## Which of the crystals of space group Aem2 that contain selenium has the wanted shear modulus

Using PET-OMat-S in UPET, we calculate the shear modulus of 10 crystals of space group Aem2 that contain selenium one by one until a value of 21.0 GPa, within 0.4 GPa, is found.

We begin from the volume per atom of the candidates, taken from earlier calculations and given in the table that follows.

```
candidate      volume per atom (Å³)
ZrZnCu2Se4                   23.721
Zn4TeSe2S                    24.121
In2CuAgSe4                   27.272
CuAgHgGeSe4                  25.930
TiZnCu2Se2S2                 20.904
CdAg2SnSe4                   29.361
GaCuSiSe4                    24.143
Ag2HgGeTe3Se                 31.800
BeCu2SnSe4                   22.301
CdAg2SnTe2Se2                32.067
```

To guide the choice, we rely on earlier results for crystals of space group Aem2 that contain selenium: in these, a larger volume per atom is mostly found together with a lower shear modulus.

1. We begin with BeCu2SnSe4, whose shear modulus comes out at 22.2 GPa.
2. To bring the value down, the next candidate is Zn4TeSe2S, with a larger volume per atom, namely 24.121 Å³. Its result is 26.8 GPa.
3. Contrary to the rule of thumb, Zn4TeSe2S takes us further from the target. The volume per atom evidently does not decide the matter alone, and we continue. We are above the target, so a crystal with a larger volume per atom comes next. For CdAg2SnSe4, with 29.361 Å³, the value is 11.8 GPa.
4. A straight line through the last two results puts the target at a volume per atom of about 26.147 Å³. Of the candidates left, CuAgHgGeSe4 comes nearest, at 25.930 Å³, and it gives 15.8 GPa.
5. This is too low, so the next candidate should have a smaller volume per atom. We take GaCuSiSe4, with a volume per atom of 24.143 Å³, and obtain 20.8 GPa.

The result agrees with the target within the tolerance, so the search ends with this crystal.